## Looking through crystals that contain gallium for a given band gap

Which of these 12 crystals that contain gallium has a band gap of 1.92 eV, within 0.20 eV? The band gap is calculated for one candidate at a time with HSE06 in the unnamed plane-wave code. The geometries used here had been relaxed with r2SCAN first. The mean atomic mass of every candidate is already known and listed below.

```
candidate    structure  mean atomic mass (u)
NbGaF6             R-3                  34.6
Sc2AlGaO6        P-6m2                  28.3
Ga3InAs2N2        P3m1                  62.7
GaAlN2             R3m                  31.2
GaInTe2           I222                 109.9
AlGa8Ni6           R-3                  62.5
Ga2SiGeO7           Cm                  32.0
GaSe         rock salt                  74.3
Al2Ga2InAs5       Imm2                  68.3
YSc2Ga2InN6         Cm                  43.1
NbGaCl6            R-3                  46.9
Sc2GaCu         P4/mmm                  55.8
```

For crystals that contain gallium, the mean atomic mass and the band gap have mostly moved in opposite directions in earlier results. So we pick candidates with that in mind.

Candidate one is Ga3InAs2N2, which gives 0.00 eV. The value falls short, so we pick YSc2Ga2InN6, with a lower mean atomic mass of 43.1 u. Its result is 2.48 eV. The linear estimate is a mean atomic mass of about 47.5 u. NbGaCl6, whose mean atomic mass is 46.9 u, comes nearest and gives 1.93 eV. This is the one. No further candidates are needed.